Search for the strain along [0001] under uniaxial stress that gives SiC (wurtzite) the wanted density

The aim is to find the strain along [0001] under uniaxial stress at which SiC (wurtzite) has a density of 3.182 g/cm³ (within 0.008 g/cm³), using WC calculations carried out with ABINIT. Only the settings -3, -1.5, 0, +1.5 and +3 % were accessible in the calculations.

Starting at +3 %, the calculation yields 3.146 g/cm³. So far the result is too low, and stretching a crystal usually lowers its density. The search therefore moves to 0 %, where the value is 3.226 g/cm³.

From a straight line through the two most recent results, the target should be met at roughly +1.6 %. At +1.5 %, the nearest available setting, the result is 3.186 g/cm³. That is close enough to 3.182 g/cm³, and the search concludes after three runs.